## Finding the strain along [0001] under uniaxial stress that gives NiCu4 (R-3m) a set density

We want the strain along [0001] under uniaxial stress at which the density of NiCu4 (R-3m) reaches 9.49 g/cm³, within 0.01 g/cm³. PBEsol calculations in SIESTA answer this. Our data set gives results at -2.4, -1.2, 0, +1.2 and +2.4 % only.

The search starts at 0 %, with a result of 9.43 g/cm³. Physics points the way here: stretching a crystal usually lowers its density. With the value too low, we pick -1.2 %. The result is 9.49 g/cm³. This meets the target of 9.49 g/cm³. The search ends.